Searching crystals of space group P3m1 for a target transverse speed of sound

The aim is to find, among 12 crystals of space group P3m1, one whose transverse speed of sound is 1.22 km/s to within 0.07 km/s. Each candidate is calculated in turn with PET-OMat-S, using UPET 0.3.1.

The table below lists the mean atomic mass of each candidate, which is already known.

| candidate | mean atomic mass (u) |
|---|---|
| AlGaInP3 | 51 |
| InAlN2 | 42 |
| ZrTaCN | 75 |
| NbVCN | 42 |
| AlInSbN | 69 |
| AlGaInAs3 | 73 |
| AlFeAsN | 43 |
| Al2GaSbAs2 | 66 |
| Ni3Pt2Si3Ge2 | 80 |
| CoIrRuSi6 | 58 |
| AlGaInSb3 | 96 |
| MgCd2CuS4 | 55 |

Among crystals of space group P3m1, a higher mean atomic mass has mostly gone with a lower transverse speed of sound in earlier results. We use that to guide the choice. Our first calculation is for AlFeAsN and gives 2.13 km/s. Being too high, this points towards a higher mean atomic mass. The candidate CoIrRuSi6, with a mean atomic mass of 58 u, gives 2.52 km/s. The step to CoIrRuSi6 went against expectations and away from the target. The mean atomic mass alone does not decide the outcome, and we continue from here. Being too high, this points towards a higher mean atomic mass. The candidate Ni3Pt2Si3Ge2, with a mean atomic mass of 80 u, gives 1.24 km/s. So this is the one, and no further candidates need checking.